Formation energy of crystals of space group Pmn2_1: selection of a candidate

The question is which of 16 crystals of space group Pmn2_1 has a formation energy within 0.10 eV/atom of -0.52 eV/atom. PBE calculations in VASP are done for one candidate at a time. The table below lists the mean nearest-neighbour distance of each candidate, taken from earlier calculations.

\begin{tabular}{lr}
\hline
candidate & mean nearest-neighbour distance (Å) \\
\hline
Ti2CoNiSi2 & 2.391 \\
Ti2Co2SiGe & 2.409 \\
Ti2CoAuP2 & 2.425 \\
ZrPtSi2 & 2.594 \\
BaMgF4 & 2.132 \\
Al2SeS & 2.384 \\
AuRhGe2 & 2.515 \\
TaVO5 & 1.796 \\
AlNiPdBi & 2.600 \\
ZrGeO4 & 1.962 \\
Co2ReWP2 & 2.230 \\
GaNi2Bi & 2.539 \\
Li3SbO4 & 1.938 \\
NbVSe5 & 2.415 \\
HfPtGe2 & 2.645 \\
CoAuSi2 & 2.355 \\
\hline
\end{tabular}

The choice was guided by earlier results for crystals of space group Pmn2_1, in which a larger mean nearest-neighbour distance mostly comes with a higher formation energy.

1. ZrPtSi2 is calculated first. Its formation energy is -0.71 eV/atom.
2. The result is too low, so a crystal with a larger mean nearest-neighbour distance is chosen next: HfPtGe2, with 2.645 Å. It gives -0.50 eV/atom.

Since the result agrees with -0.52 eV/atom, this crystal is the one that was looked for.